The task: among 10 crystals that contain germanium, find one with an isotopically pure lattice thermal conductivity at 300 K of 21.5 W/(m K), within 3.0 W/(m K). Each candidate takes an r2SCAN calculation in the unnamed code, run one after another.

We start from the Debye temperature values of the candidates, which come from earlier calculations:

<table>
<tr><th>candidate</th><th>structure</th><th>elastic Debye temperature (K)</th></tr>
<tr><td>ZnCu2GeTe4</td><td>I-42m</td><td>231.77</td></tr>
<tr><td>Si7Ge5</td><td>P3m1</td><td>496.39</td></tr>
<tr><td>GeTe</td><td>R3m</td><td>216.78</td></tr>
<tr><td>SiGe</td><td>R-3m</td><td>474.22</td></tr>
<tr><td>Si3GeO8</td><td>C2/m</td><td>1061.68</td></tr>
<tr><td>Cu2GeTe3</td><td>Imm2</td><td>227.52</td></tr>
<tr><td>GeO2</td><td>Pbcn</td><td>766.61</td></tr>
<tr><td>Si5Ge3</td><td>P-43m</td><td>510.62</td></tr>
<tr><td>Si5Ge</td><td>P3m1</td><td>580.69</td></tr>
<tr><td>Si7Ge</td><td>P-43m</td><td>597.24</td></tr>
</table>

Earlier results show a rule for crystals that contain germanium: if the Debye temperature is higher, the isotopically pure lattice thermal conductivity at 300 K is mostly higher too. The choice follows this rule.

We start with Si7Ge. Its isotopically pure lattice thermal conductivity at 300 K comes out as 77.9 W/(m K).

This lies above the target. A crystal with a lower Debye temperature comes next, namely Cu2GeTe3 (227.52 K), and the result is 9.4 W/(m K).

The last two results give a linear estimate of about 292.83 K for the Debye temperature. Of the remaining crystals, ZnCu2GeTe4, at 231.77 K, is nearest, and it gives 10.4 W/(m K).

Since the value is too low, the next candidate has a higher Debye temperature: SiGe with 474.22 K, giving 74.7 W/(m K).

After four runs, we stop. The results and the search rule point to a Debye temperature between 231.77 K and 474.22 K for the wanted crystal. No candidate left untried has a value there. The nearest we found was 10.4 W/(m K), for ZnCu2GeTe4.